This memo describes a search among 10 crystals that contain titanium for one with a formation energy of −3.131 eV/atom, within 0.100 eV/atom. Candidates are calculated one by one with PBEsol in CP2K. Earlier calculations provide the mean nearest-neighbour distance for each candidate. These values are given in the following table.

```
candidate,mean nearest-neighbour distance (Å)
TiMo3 (Fm-3m),2.71
TiO2 (rutile),1.95
TiPtSiGe (Pm),2.53
Sr2TiSnO6 (P4/mmm),2.13
CaTiO3 (P4mm),1.99
TiCo2MoSi2 (Pmn2_1),2.35
HfTiN2 (C2/m),2.13
SrMgTi2O6 (Fm-3m),2.09
CsTiI3 (cubic perovskite),3.11
Sc2TiSiO7 (Cm),1.78
```

Earlier results for crystals that contain titanium show that those with a larger mean nearest-neighbour distance mostly have a higher formation energy. This guides the choice of the next candidate.

A first calculation, for TiMo3, gives −0.135 eV/atom. With the result too high, a candidate with a smaller mean nearest-neighbour distance is selected, namely Sc2TiSiO7 at 1.78 Å. It yields −3.292 eV/atom. The linear estimate based on the last two results corresponds to a mean nearest-neighbour distance of approximately 1.83 Å. The next candidate is therefore TiO2, with 1.95 Å, which gives −3.127 eV/atom. The search is therefore complete, with this crystal as the result after three runs.